Adjusting biaxial strain in the (0001) plane to reach a target density in SiC (P3m1)

The task is to find the biaxial strain in the (0001) plane that brings the density of SiC (P3m1) to 3.301 g/cm³ within 0.010 g/cm³. To this end, calculations were performed with r2SCAN in GPAW. The available settings are limited to -1.5, 0, +1.5 and +3 %, and calculations at intermediate values are not possible.

The initial run was made at 0 % and produced 3.207 g/cm³. Because stretching a crystal usually lowers its density, a value that is too low indicates which side of the range to pursue. The run at -1.5 % was chosen on that basis and yields 3.296 g/cm³. The result is within the tolerance, so no further runs are required.